**Reaching a target minimum direct gap in Ba3SnO4 (single layer) through the strain along a shortest lattice vector under uniaxial stress**

The question is at which strain along a shortest lattice vector under uniaxial stress the minimum direct gap of Ba3SnO4 (single layer) reaches 0.75 eV, within 0.02 eV. I answered it with LAK calculations in VASP. All geometries come from an earlier relaxation with PBEsol. Only -1, 0, +1 and +2 % are available as settings for the runs.

The first run is at 0 % and gives 0.72 eV.
That is too low, and one run does not show which way to go, so the second run is at +2 %. It gives 0.88 eV.
The target is bracketed by 0 % and +2 %. A run at +1 %, in between, gives 0.80 eV.
No available setting hits 0.75 eV within the tolerance. The target falls between 0 % and +1 %, and of these 0 % comes closest with 0.72 eV. Linear interpolation between them puts the target at roughly +0.4 %.

The runs from the description above, listed in the order they were done:

| strain (%) | minimum direct gap (eV) |
|---|---|
| 0 | 0.72 |
| 2 | 0.88 |
| 1 | 0.80 |